### Which of the crystals that contain carbon has the wanted density

This search looks among 12 crystals that contain carbon for one with a density of 9.91 g/cm³, within 0.40 g/cm³. Candidates are calculated one by one with LAK in VASP 6.6.1.

The candidates and their known mean atomic masses are listed below.

| candidate | structure | mean atomic mass (u) |
|---|---|---|
| HfC | zinc blende | 95.3 |
| Ti4WC5 | R-3m | 43.5 |
| Al2SnC2 | P-3m1 | 39.3 |
| TiMoSiC3 | P3m1 | 34.7 |
| Zr4P4C | I4/mmm | 55.6 |
| Si3C | P3m1 | 24.1 |
| TaSiC2 | P-4m2 | 58.3 |
| SnC7 | P-43m | 25.3 |
| Hf2InC | P6_3/mmc | 121.0 |
| Ta3NbC4 | Cmmm | 85.5 |
| Ta2InC | P6_3/mmc | 122.2 |
| Zr4C3N | R-3m | 51.9 |

Earlier results for crystals that contain carbon show a trend. Those with a higher mean atomic mass mostly have a higher density. We use this to guide the choice. For Al2SnC2, the first candidate, the calculated density is 4.62 g/cm³. This is too low, so the next candidate has a higher mean atomic mass: HfC, with 95.3 u. It gives 9.79 g/cm³. This is the crystal we were looking for. No more candidates are needed.